The aim is to identify, from 10 crystals that contain aluminium, a crystal whose effective hole mass equals 0.28 mₑ with a tolerance of 0.03 mₑ. Candidates are calculated one after another with PBEsol in VASP. For each candidate, the minimum direct gap is already available from earlier calculations and is reported below.

| candidate | structure | minimum direct gap (eV) |
|---|---|---|
| Sc3AlIn2N6 | Cm | 1.453 |
| Al3Ga3InAs7 | Cm | 0.783 |
| AlN | rock salt | 5.653 |
| ScAlGa2Se6 | R3 | 0.835 |
| Al2In3As5 | Cm | 0.407 |
| Ba2TaAlO6 | Fm-3m | 3.568 |
| Al3Ga2BN6 | P31m | 3.375 |
| AlGaIn2N4 | P-42m | 0.765 |
| Ga3AlN4 | I-42m | 2.296 |
| AlGa2B3N6 | Cm | 3.679 |

Among crystals that contain aluminium, previous calculations show that a larger minimum direct gap generally accompanies a larger effective hole mass. The selection is informed by this correlation. The search starts with Al3Ga2BN6, yielding 0.59 mₑ. With the value too high, a smaller minimum direct gap is sought, and Sc3AlIn2N6 (1.453 eV) is selected. It returns 0.73 mₑ. For Sc3AlIn2N6, the value departed from the target rather than approaching it, which shows that the minimum direct gap is not the sole factor. Further candidates are considered. With the value too high, a smaller minimum direct gap is sought, and AlGaIn2N4 (0.765 eV) is selected. It returns 0.26 mₑ. The result agrees with 0.28 mₑ within the tolerance, so this crystal is the one sought.